**Screening crystals of space group P2/m for a chosen Debye temperature**

Aim of this series: pick out, from 9 crystals of space group P2/m, a crystal with a Debye temperature of 258.9 K within 10.0 K, calculating one candidate at a time with PET-OMat-S in UPET.

For each candidate the volume per atom had been calculated before. The table gives these values.

| candidate | volume per atom (Å³) |
|---|---|
| Mn2FeNi | 11.11 |
| Au3PdSn4 | 23.05 |
| CrMoSb4 | 23.38 |
| ZrHf2C2N | 12.43 |
| Zr2Hf3TiN6 | 11.54 |
| NaCrTeS4 | 23.91 |
| ZrHf2MoN4 | 11.41 |
| Fe5Co2Ni3 | 11.23 |
| Hf3NbO8 | 12.62 |

Among crystals of space group P2/m, a larger volume per atom had mostly gone with a lower Debye temperature in earlier results. The search was steered by this.

1. Run 1 was on Mn2FeNi. The Debye temperature came to 483.2 K.
2. To bring the value down toward the target, a larger volume per atom was tried: Au3PdSn4, at 23.05 Å³, which gave 143.7 K.
3. To bring the value up toward the target, a smaller volume per atom was tried: Hf3NbO8, at 12.62 Å³, which gave 469.6 K.

Stopped the search after three runs. The results and the search rule placed the volume per atom of the wanted crystal between 12.62 Å³ and 23.05 Å³. No remaining candidate had a volume per atom in that range. The closest was Au3PdSn4, with 143.7 K.